Goal: a density of states near the Fermi level of 1.617 states/eV per atom, within 0.040 states/eV per atom, among 17 crystals that contain iridium. One candidate per run, calculated with PBE in CP2K. Geometries were relaxed with PBEsol in a preceding step.

Known mean atomic mass for all candidates:

```
candidate     structure  mean atomic mass (u)
TiAlCoIr           P4mm                  81.5
Co2PtIr            C2/m                 126.3
Ir2RuW             Pmm2                 167.3
PtIr               Pmmn                 193.7
Pt7Ir              Cmmm                 194.7
TiAl2Ir           I-4m2                  73.5
Al4NiIr2Ru         R-3m                  81.5
ZrNb2IrSi4           Pm                  72.7
TiIrO4             Cmmm                  50.7
Al2Ni2CuIr        P-4m2                  71.2
NiPd2IrGe2        P-4m2                 101.5
ZnIrAs2             R3m                 101.9
Sr2IrO4          I4/mmm                  61.6
LaIrSi3            I4mm                  83.1
HfIr3        Cu3Au type                 188.8
AlIr2W          Heusler                 148.8
Pd3Pt2IrSi3          Pm                 109.5
```

Earlier results for crystals that contain iridium indicate that those with a higher mean atomic mass mostly have a higher density of states near the Fermi level, and the search uses this.

The first candidate is TiAlCoIr, with a density of states near the Fermi level of 0.505 states/eV per atom.

Since the value is too low, the next candidate is Pt7Ir, whose mean atomic mass is higher (194.7 u). Result: 1.637 states/eV per atom.

The crystal therefore meets the target 1.617 states/eV per atom, which completes the search.